**The thickness of a film with (11-20) faces at which Ga2AsP (R3m) attains a given ionisation energy**

At what thickness of a film with (11-20) faces does the ionisation energy of Ga2AsP (R3m) come to 5.444 eV, within 0.005 eV? This is settled by calculations with r2SCAN in VASP. No settings other than 5.9, 7.8, 9.8 and 11.8 Å were accessible to the calculations.

The initial run at 7.8 Å yields 5.404 eV.

The value falls short of the target, and the way to go is not yet known. A run at 11.8 Å gives 5.339 eV.

Since the last step went the wrong way, the search turns to 5.9 Å, which gives 5.442 eV.

At 5.9 Å, the result of 5.442 eV lies within the tolerance, and the search ends after three runs.